Films with (100) faces with a target electron affinity: a computational search

Among 12 films with (100) faces, we seek one with an electron affinity of 1.71 eV within 0.07 eV. The electron affinity is calculated for one candidate at a time with LDA in CP2K. The crystal structures were relaxed beforehand with r2SCAN.

The band gap of each candidate, known from earlier calculations, is listed below.

```
candidate       crystal structure             film  band gap (eV)
TiGeO4(100)               P-42_1m            4.6 Å           2.88
In5As4P(100)                I-4m2            8.6 Å           0.82
Zn5SeS4(100)                 Imm2            3.8 Å           2.79
Si5C(100)                   I-4m2  3.6 Å, H-capped           0.98
SiSn(100)                    Imm2  8.4 Å, H-capped           1.16
In3SbAsP(100)                Imm2            8.7 Å           0.54
Hg5TeSe4(100)               I-4m2            8.8 Å           0.53
GaAlAs2(100)               Pmn2_1            8.1 Å           1.09
InAgS2(100)                Pna2_1           10.5 Å           0.80
Al2Ga3As5(100)              I-4m2            8.0 Å           1.05
KHF2(100)                  I4/mcm            8.4 Å           6.76
Sc2GeTe4(100)               I-4m2            8.8 Å           0.57
```

The choice of the next candidate is informed by earlier results for films with (100) faces, in which the electron affinity tends to be smaller where the band gap is larger.

The search starts with Hg5TeSe4(100), which gives 4.77 eV. The result being too high, the search proceeds to TiGeO4(100), whose band gap of 2.88 eV is larger. It returns 5.51 eV. For TiGeO4(100), the value departed from the target against expectation, so the band gap alone does not determine the outcome. The search proceeds nonetheless. With the result too high, KHF2(100) is selected for its larger band gap (6.76 eV). Its calculated value is 1.70 eV. This identifies the crystal sought, and no further candidates need to be examined.